### Finding the biaxial strain in the (10-10) plane that gives LaCuO2 (R-3m) the wanted volume per atom

At what biaxial strain in the (10-10) plane does the volume per atom of LaCuO2 (R-3m) come to 17.998 Å³, within 0.030 Å³? This is settled by calculations with VASP using PBEsol. In practice this question can only be addressed at -1.6, -0.8, 0, +0.8 and +1.6 %, since these are the only settings at which runs are possible.

The opening run is made at 0 % and returns 17.691 Å³.

The result so far was too low, and since stretching a crystal usually gives it more volume, the next run used +0.8 %, which gave 17.842 Å³.

A straight line through the last two runs reaches the target at about +1.63 %, and the nearest available setting, +1.6 %, gives 17.993 Å³.

This value is within the tolerance of the target, so no further runs were needed, and the search was complete after three runs.